Searching crystals that contain indium for a target effective electron mass

Which of 13 crystals that contain indium has an effective electron mass of 0.364 mₑ, within 0.010 mₑ? We calculate the effective electron mass with PBE+D3(BJ) in VASP 6.6.1, one candidate at a time.

Earlier calculations supply the minimum direct gaps listed here for all candidates.

| candidate | structure | minimum direct gap (eV) |
|---|---|---|
| AlInSe3 | Cm | 1.254 |
| GaInSeS | P6_3mc | 0.588 |
| GaInS2 | Pm | 1.047 |
| Ga3In9TeSe6S5 | P31m | 0.579 |
| Ga5InS6 | Cm | 1.411 |
| Al2InBN4 | Cm | 1.678 |
| In4SeS3 | P-3m1 | 0.678 |
| GaIn3S4 | Pm | 0.830 |
| YInSe2S | R3m | 1.737 |
| InSbS3 | C2/m | 1.228 |
| GaIn3S4 | Cm | 0.839 |
| In6Te3Se2S | Cm | 0.759 |
| InS | P6_3mc | 0.779 |

The choice follows a trend seen in earlier results for crystals that contain indium. Those with a larger minimum direct gap mostly have a larger effective electron mass.

The candidate Ga3In9TeSe6S5 goes first and gives 0.109 mₑ. The value is too low. Next comes AlInSe3, with a larger minimum direct gap of 1.254 eV, and it gives 0.368 mₑ. That is within the tolerance, so this crystal is the one sought. The search stops here.